**Finding the share of Ta replaced by V that gives Ta2NbN3 (P-62m) the wanted formation energy**

At which share of Ta replaced by V does the formation energy of Ta2NbN3 (P-62m) reach −1.2500 eV/atom, within 0.0060 eV/atom? We answer this with calculations using PBEsol in VASP 6.6.1. Only the settings 0, 25, 50, 75 and 100 % can be used for the runs, so we have to pick from this list.

At 25 %, the first calculation gives −1.3379 eV/atom. We are below the target, and one run is not enough to know the direction. So the next run is at 75 %, and it gives −1.2853 eV/atom. Good direction, but not enough. We try 100 %, further on, which gives −1.2530 eV/atom. This result is within the tolerance, and we are done after three runs.